## Tuning the effective hole mass of V2MoO8 (single layer) by varying the strain along a shortest lattice vector under uniaxial stress

Search over strain along a shortest lattice vector under uniaxial stress for V2MoO8 (single layer), target effective hole mass 7.158 mₑ within 0.080 mₑ, using PBEsol in GPAW. Geometries come from an earlier relaxation with r2SCAN. Only -0.5, 0, +0.5 and +1 % are available as settings.

At +1 % the result is 6.642 mₑ. With the first run at an end of the range and its value too low, only one direction is left. Running 0 % gives 7.348 mₑ.

A straight line through the last two runs reaches the target near +0.27 %. The nearest available setting is +0.5 %, which gives 6.941 mₑ. The search ends with no setting in tolerance. The results for the neighbouring settings 0 % and +0.5 % bracket the target of 7.158 mₑ. 0 % comes closest, at 7.348 mₑ. Interpolating linearly between them gives about +0.23 %.